We seek the share of Sb replaced by As at which GaIn4Sb5 (Imm2) has a lattice parameter b of 21.5984 Å (tolerance 0.0700 Å). The lattice parameter b is calculated with MACE-MPA-0+D3(BJ), using MACE. Calculations can only be run at the following settings: 0, 40, 60, 80 and 100 %.

Starting at 100 %, the calculation gives 21.3607 Å. Since the first run was already at an end of the range and came out too low, all remaining settings lie on one side. 80 % is next and gives 21.5703 Å. That lies within the tolerance, and the search is complete after two runs.